### Locating a crystal with a set transverse speed of sound among crystals that contain gallium

Sought: one of 10 crystals that contain gallium with a transverse speed of sound of 2.0 km/s, within 0.1 km/s. Candidates are calculated one at a time with PET-OMAD-S+D3(BJ) in UPET 0.3.1.

For all candidates the mean atomic mass is known and listed below.

| candidate | structure | mean atomic mass (u) |
|---|---|---|
| GaInN2 | R-3m | 53.14 |
| Sc2Al3GaN6 | Cm | 27.05 |
| LiGaSeS | P2/m | 46.92 |
| Ga4In4As3P5 | Amm2 | 69.86 |
| GaIn2Sb3 | Imm2 | 110.77 |
| YSc2GaN4 | Cmmm | 38.07 |
| ScAl2GaN4 | P-42m | 28.08 |
| Al4GaInN6 | Cm | 31.38 |
| Al5Ga2In3As10 | Pm | 68.40 |
| GaAlN2 | R-3m | 31.18 |

Within crystals that contain gallium, earlier results show mean atomic mass and transverse speed of sound mostly moving in opposite directions, a higher mean atomic mass with a lower transverse speed of sound. This guides the search. Al5Ga2In3As10 is calculated first and gives 2.6 km/s. Too high. Next is a crystal with a higher mean atomic mass: Ga4In4As3P5, at 69.86 u. It gives 2.6 km/s. This is too high, so the next candidate has a higher mean atomic mass: GaIn2Sb3, with 110.77 u. It gives 1.9 km/s. The result is within the tolerance. This crystal is the one sought, found after three runs.